**Screening crystals of space group Cmmm for a target Fermi velocity**

In this exercise, we search 13 crystals of space group Cmmm for one with a Fermi velocity of 5.2 ×10⁵ m/s, to within 0.2 ×10⁵ m/s. Each candidate is calculated separately with PBEsol in VASP 6.6.1. We start from the volume per atom of each candidate, which earlier calculations provide. The values are collected below.

| candidate | volume per atom (Å³) |
|---|---|
| NbRe3 | 15.23 |
| Co2WMo | 12.61 |
| TiTaGe2 | 16.02 |
| AlIn | 21.54 |
| Pt3Rh | 14.64 |
| AgMo3 | 15.65 |
| FeNi3 | 10.59 |
| Cu3Rh | 12.04 |
| NbRe | 15.94 |
| WMo3 | 15.46 |
| TiTaSi2 | 14.90 |
| MnAg3 | 16.16 |
| Fe2CoPd | 12.09 |

For crystals of space group Cmmm, a larger volume per atom mostly goes with a higher Fermi velocity, according to earlier results. This helps us decide which candidate to try. Starting with Pt3Rh, we get a Fermi velocity of 3.4 ×10⁵ m/s. Too low. Next is MnAg3, whose volume per atom is larger, at 16.16 Å³. Its result is 5.2 ×10⁵ m/s. This lies within the tolerance of the target, so we have found our crystal.